## Tuning of the strain normal to the plane of ZrSi2O6 (C222) by biaxial strain in the (001) plane

At which biaxial strain in the (001) plane does the strain normal to the plane of ZrSi2O6 (C222) come to -3.0 %, within 0.3 %? This is answered by SevenNet-0 calculations carried out in SevenNet. Calculations can be carried out only at -2.4, -1.2, +1.2 and +2.4 %.

The calculation at +1.2 % yields -1.6 %. It is known that a crystal that is stretched in a plane usually gets thinner across it. With the current value too high, +2.4 % was therefore chosen next, and -3.2 % was obtained. This result lies within the tolerance of the target value, so no further runs were made. Interpolation between the runs places exactly -3.0 % at about +2.25 %.